Using MACE-MPA-0+D3(BJ) in MACE, we look for the share of Bi replaced by Pb at which Bi2Te3 (R-3m) reaches a lattice parameter c of 30.62 Å, allowing 0.02 Å either way. The available settings are 0, 7.14, 12.5 and 25 %, and no others can be run.

Starting at 7.14 %, we get 30.68 Å.

That is too high, and from one run we cannot tell which way to go, so the second run is at 12.5 %. It gives 30.61 Å.

This is close enough to the target of 30.62 Å, which ends the search after two runs.

Interpolating between the runs, we would expect exactly 30.62 Å at about 11.73 %.